## Finding a crystal with a set band gap among crystals that contain nitrogen

Which of 13 crystals that contain nitrogen had a band gap of 1.75 eV, within 0.10 eV? We calculated one candidate after another with LDA in Quantum ESPRESSO 7.5. The structures had been relaxed beforehand with HSE06. The table gives the mean atomic mass of each candidate, known in advance.

\begin{tabular}{lrr}
\hline
candidate & structure & mean atomic mass (u) \\
\hline
AlBN2 & R3m & 16.5 \\
ZnAlNO & Pmc2\_1 & 30.6 \\
CaHfN2 & P4/nmm & 61.6 \\
HfPbN2 & P4/nmm & 103.4 \\
SrN6 & Fddd & 24.5 \\
ZnSiN2 & Pna2\_1 & 30.4 \\
TaCd2N3 & C2/m & 74.6 \\
Sc2AlN3 & C2/c & 26.5 \\
Sc2InN3 & C2/c & 41.1 \\
Sc2GaN3 & C2/c & 33.6 \\
HfSi5N8 & I-4 & 30.8 \\
SrTaNO2 & P4mm & 62.9 \\
AlHgNO & Pmma & 64.4 \\
\hline
\end{tabular}

We relied on a trend seen earlier for crystals that contain nitrogen, where those with a higher mean atomic mass mostly had a smaller band gap. The first candidate was ZnSiN2, with a band gap of 3.40 eV. Since the result was too high, we chose AlHgNO, with a higher mean atomic mass of 64.4 u. It gave 1.83 eV. This was the crystal being looked for, and the search ended there.